# Which of the magnesium-doped crystals that contain sulfur has the wanted change in volume per atom

Among 12 magnesium-doped crystals that contain sulfur, which one has a change in volume per atom of −1.939 % (within 0.200 %)? We compute candidates singly with r2SCAN in the unnamed plane-wave code. We start from the distance to the site's neighbours of the candidates, which earlier calculations provide and the following table shows.

```
candidate    crystal structure                      defect  mean distance to neighbours (Å)
Cd5HgSe5S                   R3  Mg-doped, cell of 24 atoms                             2.56
Zn2SeS                     R3m  Mg-doped, cell of 28 atoms                             2.48
Co2NiS4               I4_1/amd  Mg-doped, cell of 28 atoms                             2.45
Cd6Se5S                     R3  Mg-doped, cell of 24 atoms                             2.57
Ni3S4                    Fd-3m  Mg-doped, cell of 28 atoms                             2.36
CdAg2SnSeS3                 Cm  Mg-doped, cell of 32 atoms                             2.50
Zn2Cd2SeS3                 R3m  Mg-doped, cell of 48 atoms                             2.43
PbS                  rock salt  Mg-doped, cell of 32 atoms                             2.77
GaCd2CuS4                I-42m  Mg-doped, cell of 40 atoms                             2.47
Zn2Cd3S5                    Cm  Mg-doped, cell of 30 atoms                             2.44
CdS                   wurtzite  Mg-doped, cell of 36 atoms                             2.46
Cu2BiSbS4               Pmn2_1  Mg-doped, cell of 32 atoms                             2.50
```

Earlier results for magnesium-doped crystals that contain sulfur show that those with a larger distance to the site's neighbours mostly have a smaller change in volume per atom. We use this to guide the choice.

A first calculation for Mg-doped GaCd2CuS4 yields 2.276 %. The result exceeds the target. Next comes Mg-doped PbS, whose distance to the site's neighbours is larger at 2.77 Å, and it yields −1.913 %. With this the target −1.939 % is reached, and this crystal is our answer. The search uses two runs.